For SiS2 (CdI2 type), we look for the pressure that brings the lattice parameter a to 3.2616 Å, within 0.0030 Å. The runs are done with rev-vdW-DF2 in Quantum ESPRESSO 7.5. Runs can only be done at 0, 2, 4 and 8 GPa. Nothing in between is available.

A first run at 0 GPa gives a value of 3.2971 Å. The value so far is too high. Since pressure usually shortens the lattice parameters, the next run moves to 4 GPa, which gives 3.2602 Å. This meets the tolerance, which ends the search after two runs. Between the runs, interpolation gives about 3.85 GPa as the point of exactly 3.2616 Å.